The task was to find the share of N replaced by B that brought the distance to the site's neighbours of Ti3CN2 (P-3m1) to 2.1370 Å, within 0.0040 Å. Calculations were done with r2SCAN in the unnamed plane-wave code. Runs were possible only at 0, 5.56, 12.5 and 25 %.

At 12.5 %, the first result was 2.1555 Å. Too high, with no direction known from one run: the next run was at 0 % and gave 2.1359 Å. This met the target of 2.1370 Å within the tolerance after two runs in total. Between the runs, interpolation gave about 0.70 % for exactly 2.1370 Å.